### Reaching a wanted band gap in ZnS (wurtzite): a scan of the biaxial strain in the (11-20) plane

Calculations with HSE06 in Quantum ESPRESSO are used to find the biaxial strain in the (11-20) plane at which ZnS (wurtzite) has a band gap of 3.45 eV, to within 0.02 eV. All structures used here had first been relaxed with PBEsol. At settings other than -3, -1.5, 0, +1.5 and +3 %, no runs could be done.

The search begins at 0 %, and the result there is 3.40 eV.
This lies below the target. To find out which way to go, a second run is made at +1.5 %, and it gives 3.20 eV.
The direction was wrong. A run on the other side, at -1.5 %, gives 3.46 eV.
This meets the target within the tolerance, which ended the search.